The aim is to find the strain along [001] under uniaxial stress that brings the volume per atom of Bi4Te3Se2S (Pm) to 30.857 Å³ with a tolerance of 0.020 Å³. Calculations are carried out at the PET-MAD-S 1.6+D3(BJ) level in UPET. The settings considered here are limited to -3, -2, -1 and 0 %.

At 0 %, the first run returns 31.262 Å³. The result to date is too high. It is established that stretching a crystal usually gives it more volume, so the search continues with −2 %, for which a value of 30.982 Å³ is obtained. The last two runs, joined by a straight line, indicate a setting of about −2.9 %. The nearest available choice is −3 %, returning 30.850 Å³. The target is reproduced within the tolerance, and the search terminates at this point.

All calculations are summarised in the following table, in chronological order.

```
strain (%)  volume per atom (Å³)
0                         31.262
−2                        30.982
−3                        30.850
```